Which of 13 crystals of the CsCl type has a bulk modulus of 220.90 GPa, within 7.00 GPa? The bulk modulus is calculated with LDA in GPAW, one candidate at a time.

For each candidate, the mean nearest-neighbour distance is already known from earlier calculations and is given below.

```
candidate	mean nearest-neighbour distance (Å)
LuZn	2.9256
AlRu	2.5600
CdAu	2.8433
YZn	3.0060
LaZn	3.1560
NbMo	2.7436
LiIn	2.8501
CdAg	2.8223
ScRu	2.7138
CeTe	3.2473
ScZn	2.8191
VFe	2.4337
FeRh	2.5422
```

Since earlier results for crystals of the CsCl type show that those with a larger mean nearest-neighbour distance mostly have a lower bulk modulus, the mean nearest-neighbour distance of each candidate offered a guide to where its bulk modulus would lie.

CdAg is calculated first. Its bulk modulus is 115.01 GPa. With the value too low, a candidate with a smaller mean nearest-neighbour distance follows. FeRh, whose mean nearest-neighbour distance is 2.5422 Å, gives 217.78 GPa. This is the crystal sought, since its result meets the target of 220.90 GPa.